The aim is to find the pressure at which the lattice parameter b of H4C9N2O (C2/m) reaches 15.569 Å, within 0.020 Å. This is determined by calculations with HSE06+D3(BJ) in the unnamed code. No settings other than 0, 1, 2 and 4 GPa are accessible in the calculations.

The search was started at 0 GPa, where a value of 15.921 Å was obtained. Because pressure usually shortens the lattice parameters, a result that is too high indicates on which side the next setting lies. 2 GPa was therefore run, giving 15.697 Å. A linear estimate from the last two results places the target near 3.1 GPa. The closest available setting is 4 GPa, which gave 15.561 Å. This lies within the tolerance, and the search was completed.